Which of 14 crystals that contain gallium has a Debye temperature of 373.1 K, within a tolerance of 10.0 K? To answer this, the Debye temperature of individual candidates is calculated in turn with MACE-MPA-0 in MACE.

For all candidates, the mean atomic mass is known in advance and is given below.

```
candidate	structure	mean atomic mass (u)
GaRu2	P6_3/mmc	91
Al2Ga2InAs4P	Cm	64
AlGaTlP3	P3m1	66
Al3Ga4InO12	P-3m1	33
GaInN2	P3m1	53
TaGaO4	P2/c	52
Lu3GaO6	R3	69
Ti2GaCuO6	R3	32
Al2Ga4AsP5	P1	47
Al2Ga2Sb3P	Amm2	74
SrGa3	Cu3Au type	74
ScGaO3	C2/c	33
Ti2GaCu	I4/mmm	57
Ga6SbAs2P3	Pm	65
```

Earlier results for crystals that contain gallium show that those with a higher mean atomic mass mostly have a lower Debye temperature. This tendency guides the choice of candidates here.

For GaInN2, the first crystal considered, the Debye temperature comes out as 430.7 K. The result is above the target, which points to a crystal with a higher mean atomic mass. For Al2Ga2InAs4P, with a mean atomic mass of 64 u, the value obtained is 312.1 K. Drawing a straight line through the two most recent results, the target corresponds to a mean atomic mass of roughly 58 u. Among the candidates left, Ti2GaCu, with 57 u, lies closest, and its calculation gives 366.7 K. The result matches the target of 373.1 K within the tolerance, so this crystal is identified as the one sought.